**Choosing pressure to set the lattice parameter a of ZrTa3Nb4N8 (P3m1)**

I search for the pressure that brings the lattice parameter a of ZrTa3Nb4N8 (P3m1) to 3.020 Å ± 0.002 Å, calculating with MACE-MPA-0 in MACE 0.3.16. The settings I can compute are limited to 0, 3, 6, 9 and 12 GPa.

Run one, at 0 GPa: 3.040 Å.

My current result is too high, and pressure usually shortens the lattice parameters. I therefore chose 6 GPa and obtained 3.025 Å.

A straight line through the last two runs reaches the target at about 8.0 GPa. The nearest available setting is 9 GPa, which gives 3.017 Å.

Outcome: no suitable setting. 6 GPa and 9 GPa are neighbouring settings whose results enclose 3.020 Å, but each misses the tolerance. Best of the two is 9 GPa (3.017 Å). By linear interpolation the target would be met at about 7.9 GPa.